**Looking through crystals that contain copper for the target effective hole mass**

This search covers 11 crystals that contain copper. The aim is an effective hole mass of 0.30 mₑ, within 0.03 mₑ, calculated with r2SCAN in VASP, one crystal after another. For each candidate, the band gap is already known from earlier calculations. The table collects these values.

```
candidate     structure  band gap (eV)
CuSiSbS             R3m            0.4
Cu3AgBr4          P-43m            0.8
Zn2Cu4SiGeS8         C2            1.3
Rb2Cu2TeSe         P4mm            0.8
NaCuH2S2             Pm            2.0
MgCuP            P4/nmm            0.4
TaCu3S4           P-43m            2.1
NbCu3Se4          P-43m            1.5
ThCuAgS3           Cmcm            2.1
Cu2S           P4_32_12            0.9
CsCu3S2           P-3m1            1.8
```

Within crystals that contain copper, earlier results show that a larger band gap mostly means a larger effective hole mass. The search relies on this rule for these crystals only. We begin the search at Cu3AgBr4, which yields 0.67 mₑ. Above target, so a smaller band gap is next: CuSiSbS (0.4 eV) gives 0.29 mₑ. This is the crystal we want, and the search ends.